### A target ionisation energy among films with (001) faces

Which of 14 films with (001) faces has an ionisation energy of 5.4 eV, within 0.2 eV? We calculate the ionisation energy with PBEsol in the unnamed plane-wave code, one candidate after another. Previous calculations already determine the mean nearest-neighbour distance for every candidate, which the table summarises.

| candidate | crystal structure | film | mean nearest-neighbour distance (Å) |
|---|---|---|---|
| Cs2O(001) | Pnnm | 8.4 Å | 2.7287 |
| LiBr(001) | rock salt | 10.8 Å | 2.6182 |
| GdGaO3(001) | C2/m | 5.8 Å | 1.9118 |
| SiO2(001) | P4_12_12 | 15.8 Å | 1.6025 |
| Sr3SiO(001) | Pnma | 7.0 Å | 2.5720 |
| ScN(001) | rock salt | 6.7 Å | 2.1785 |
| HfO2(001) | Pbca | 10.1 Å | 2.0266 |
| YGaO3(001) | C2/m | 18.1 Å | 1.9294 |
| WPbO4(001) | I4_1/a | 11.9 Å | 1.9101 |
| MgO(001) | rock salt | 12.6 Å | 2.1005 |
| CaC2(001) | I4/mmm | 6.3 Å | 1.6682 |
| Rh4SbAs3Te4(001) | – | 12 Å, Sb at the surface | 2.4936 |
| GaBiO3(001) | Pcca | 9.9 Å | 1.8963 |
| Na2Li3Br5(001) | – | 14 Å, Na at the surface | 2.7000 |

Among films with (001) faces, a larger mean nearest-neighbour distance mostly goes with a lower ionisation energy, according to earlier results. The search uses this to pick the next candidate. We calculate GdGaO3(001) first and obtain 6.8 eV. This is too high, so we turn to a crystal with a larger mean nearest-neighbour distance: ScN(001), with 2.1785 Å, which gives 3.5 eV. A linear estimate from the last two results places the target near a mean nearest-neighbour distance of 2.0249 Å. The nearest remaining candidate is HfO2(001) (2.0266 Å), which yields 7.3 eV. From a linear estimate through the last two results, the target lies at a mean nearest-neighbour distance of about 2.1025 Å. The closest remaining crystal, MgO(001) (2.1005 Å), gives 5.3 eV. The value lies within the tolerance, so this is the crystal in question and no further candidates need checking.